# Search among crystals of space group F-43m for a given Fermi velocity

Target: a Fermi velocity of 4.889 ×10⁵ m/s, within 0.500 ×10⁵ m/s, among 10 crystals of space group F-43m. Each candidate is calculated in turn with revPBE in FLEUR MaX-R8.1. Structural relaxation preceded these calculations and was done with PBEsol.

For all candidates, the mean atomic mass is known beforehand:

| candidate | mean atomic mass (u) |
|---|---|
| AgAu2Sn | 155.1 |
| MnAlFeAu | 83.7 |
| MnAlFePt | 83.2 |
| AgAu2Pt | 174.2 |
| InCu2Ag | 87.4 |
| LuYMgOs | 119.6 |
| MgGaAgPt | 99.2 |
| GaAgAu2 | 142.9 |
| InAgAu2 | 154.2 |
| MnAlFeCo | 49.2 |

In crystals of space group F-43m, earlier results link a higher mean atomic mass mostly to a higher Fermi velocity. This trend guides which candidate comes next. InAgAu2 comes first and gives 13.354 ×10⁵ m/s. Since the value exceeds the target, MnAlFePt follows, with a lower mean atomic mass (83.2 u) and a result of 1.544 ×10⁵ m/s. A straight line through the last two results puts the target at a mean atomic mass of about 103.3 u. Of those left, MgGaAgPt comes nearest (99.2 u) and gives 10.489 ×10⁵ m/s. Linear estimation from the last two results suggests a mean atomic mass near 89.2 u. Among the remaining crystals, InCu2Ag with 87.4 u is closest and gives 12.856 ×10⁵ m/s. The rule of thumb fails for InCu2Ag, whose result moved away from the target. So the mean atomic mass alone does not determine the outcome. The search continues. Since the value exceeds the target, MnAlFeAu follows, with a lower mean atomic mass (83.7 u) and a result of 4.895 ×10⁵ m/s. This crystal satisfies the target within tolerance and is the one sought.